Goal: a Debye temperature of 1057.2 K, within 30.0 K, among 12 crystals of space group Pm. Candidates are calculated singly with PET-OMAD-S+D3(BJ) in UPET. Known values of the mean atomic mass for the candidates are listed here.

```json
[
  {"candidate": "Cs4Pb4BrCl11", "mean atomic mass (u)": 91.5},
  {"candidate": "Si7SnC8", "mean atomic mass (u)": 25.7},
  {"candidate": "Al5Ga2In3As10", "mean atomic mass (u)": 68.4},
  {"candidate": "Mg3Cd5S8", "mean atomic mass (u)": 55.7},
  {"candidate": "Si7PbC8", "mean atomic mass (u)": 31.2},
  {"candidate": "Al3Ga2In5As10", "mean atomic mass (u)": 77.2},
  {"candidate": "ZrHf3Pb4S12", "mean atomic mass (u)": 92.0},
  {"candidate": "Si5PbN8", "mean atomic mass (u)": 32.8},
  {"candidate": "MgZn2CdSe4", "mean atomic mass (u)": 72.9},
  {"candidate": "Si7GeC8", "mean atomic mass (u)": 22.8},
  {"candidate": "Mg3Zn4CdS8", "mean atomic mass (u)": 44.0},
  {"candidate": "ScAl3In4N8", "mean atomic mass (u)": 43.6}
]
```

Guide for the search: in earlier results for crystals of space group Pm, a higher mean atomic mass mostly came with a lower Debye temperature.

Starting with Si7SnC8, the Debye temperature comes out as 927.6 K. This is too low, so the next candidate has a lower mean atomic mass: Si7GeC8, at 22.8 u. It gives 1037.6 K. This is the crystal sought. It was found after two runs.